**Which biaxial strain in the (10-10) plane gives ZnSe (wurtzite) the wanted in-plane stress**

This search looks for the biaxial strain in the (10-10) plane at which the in-plane stress of ZnSe (wurtzite) comes to 2.412 GPa, within 0.300 GPa, using PBE in GPAW. Only the settings -2.4, -1.2, +1.2 and +2.4 % are available for runs.

A first run at +1.2 % returns 1.245 GPa.

The value so far is too low. Since more stretching needs more tensile stress, the search moves to +2.4 %, which gives 2.420 GPa.

This lies within the tolerance of the target, so the search ends here.